I now ask what strain along [001] under uniaxial stress brings the band gap of PtS (P4_2/mmc) to 0.897 eV, allowing a tolerance of 0.020 eV. To find out, I carried out a series of GLLB-SC calculations in GPAW 26.7.0. The crystal structures used here had previously been relaxed with r2SCAN. Calculations are available only at the following settings: -1.5, 0, +1.5 and +3 %.

I started the search at 0 %, where the value comes out as 1.147 eV. This is too high. Since one run does not tell me in which direction to move, I made a second run at −1.5 %, which gives 1.256 eV. A linear estimate from the last two results places the target near +3.4 %. I therefore ran at +3 %, the closest setting available, which gives 0.901 eV. The result falls within the tolerance, and three runs were enough to reach it.

The table below lists all the runs described above, in the order in which I made them.

```
strain (%)  band gap (eV)
0                   1.147
−1.5                1.256
3                   0.901
```